Question: which of the 11 crystals of four elements has an effective electron mass of 0.08 mₑ, within 0.02 mₑ? The effective electron mass is calculated with PBEsol in VASP 6.6.1, one candidate at a time. Before these calculations, the structures had been relaxed with PBE. For each candidate, the minimum direct gap is already available from earlier calculations:

```
candidate	minimum direct gap (eV)
MgZnCdTe3 (P3m1)	0.89
AlGaIn2O6 (R3)	1.94
Si2GeSnO8 (Cmmm)	2.15
Ca2TaBiO6 (I4/m)	2.46
Al3InB2N6 (P3m1)	0.98
Zn2SiGeN4 (Pc)	2.41
AlGaIn2S6 (R3)	0.75
Cs2RbPb3I9 (P-3m1)	1.40
CsCa2Nb3O10 (P4/mmm)	2.03
Si2SnCO8 (Cmmm)	1.90
K2AlAgCl6 (Fm-3m)	2.07
```

The choice is guided by earlier results for crystals of four elements, in which those with a larger minimum direct gap mostly also have a larger effective electron mass.

The first candidate is K2AlAgCl6. Its effective electron mass: 0.31 mₑ. Since the last result is too high, the next candidate has a smaller minimum direct gap: Al3InB2N6, at 0.98 eV, giving 0.48 mₑ. Result for Al3InB2N6: further from the target, against expectation from minimum direct gap. The search continues nonetheless. Since the last result is too high, the next candidate has a smaller minimum direct gap: AlGaIn2S6, at 0.75 eV, giving 0.09 mₑ. This crystal is the one sought, and the search ends.